Which of 11 crystals that contain nitrogen has a minimum direct gap of 0.705 eV within 0.090 eV is determined by r2SCAN+SOC calculations in the unnamed code, one candidate at a time. Each candidate's volume per atom, as obtained in earlier calculations, is given in the table.

| candidate | structure | volume per atom (Å³) |
|---|---|---|
| Al3Ga2InN6 | P3m1 | 11.543 |
| InBN2 | R3m | 10.546 |
| SrTaNO2 | C2/m | 13.178 |
| ZnWN2 | P6_3/mmc | 9.823 |
| AlIn3N4 | Pm | 14.148 |
| ScGa2BN4 | P3m1 | 10.826 |
| GaN | wurtzite | 11.370 |
| Ga3AlN4 | P3m1 | 11.132 |
| Ba3ZnN2O | P4/mmm | 22.085 |
| ScBN2 | R3m | 9.999 |
| Sr3BiN | Pm-3m | 28.484 |

Among crystals that contain nitrogen, a larger volume per atom has mostly gone with a smaller minimum direct gap in earlier results. The search uses this as a guide. First, SrTaNO2 is calculated: 1.390 eV. To lower the result, Ba3ZnN2O is chosen for its larger volume per atom of 22.085 Å³. It gives 0.588 eV. The result is too low. Next is AlIn3N4, whose volume per atom is smaller (14.148 Å³), giving 0.732 eV. This crystal satisfies the target within tolerance and is the one sought.